Selecting from crystals that contain lanthanum by density

Our task is to find, among 14 crystals that contain lanthanum, a crystal whose density is 4.275 g/cm³, within 0.100 g/cm³. Each candidate is calculated in turn with MACE-MPA-0, using MACE 0.3.16.

Before any calculation, we already know the mean atomic mass of each candidate, as listed below.

| candidate | structure | mean atomic mass (u) |
|---|---|---|
| La2As | I4/mmm | 117.58 |
| LaVGe3 | P6_3/mmc | 81.55 |
| La2MgO4 | I4/mmm | 52.30 |
| LaRu2P2 | I4/mmm | 80.60 |
| LaYCu2Sb4 | P4mm | 105.24 |
| La3InO | Pm-3m | 109.51 |
| LaAlO3 | P6_3/mmc | 42.78 |
| LaH3O3 | P6_3/m | 27.13 |
| NaLiLa2Sn4O12 | Pm | 48.73 |
| LaAgO3 | cubic perovskite | 58.96 |
| LaSc2FeO6 | I-42m | 38.07 |
| LaNbPb2O6 | Fm-3m | 74.22 |
| La2InCu | P4/mmm | 114.05 |
| LaTa2AlO8 | P2 | 54.65 |

Earlier results for crystals that contain lanthanum show that those with a higher mean atomic mass mostly have a higher density. We use this to guide the choice.

1. First we calculate LaAlO3 and find 5.145 g/cm³.
2. The value lies above the target. Moving to a lower mean atomic mass, we calculate LaH3O3, whose mean atomic mass is 27.13 u, and get 4.335 g/cm³.

This is the crystal we were looking for, and the search ends here after two runs.